Using PBEsol in the unnamed code, we vary the pressure for Co3Ni4Pd8Pt (R3m) until its lattice parameter a comes to 2.607 Å, within 0.003 Å. Only the settings 0, 4, 8 and 16 GPa are available for runs.

Our first run is at 0 GPa. It yields 2.660 Å.

Because pressure usually shortens the lattice parameters, a value that is too high calls for 4 GPa next. This run gives 2.645 Å.

A straight line through the last two runs reaches the target at about 14.1 GPa. The nearest available setting is 16 GPa, which gives 2.606 Å.

That is within the tolerance, which ends the search after three runs.

The runs described above are listed here in the sequence in which they were done.

| pressure (GPa) | a (Å) |
|---|---|
| 0 | 2.660 |
| 4 | 2.645 |
| 16 | 2.606 |